The task is to find the share of C replaced by Si at which the maximum zone-centre vibration frequency of C (diamond) reaches 580 cm⁻¹, within 30 cm⁻¹. Calculations with r2SCAN in VASP answer it. Only 0, 25, 50, 87.5 and 100 % can be used. Other settings are not available for runs.

The search starts at 50 %. The result is 833 cm⁻¹. The value is too high. With only one run, the right direction is unclear. The second run, at 100 %, gives 519 cm⁻¹. A linear estimate from the last two runs points to about 90 %. The closest setting that can be used is 87.5 %. The result there is 592 cm⁻¹. The target is met. The search ends here, after three runs.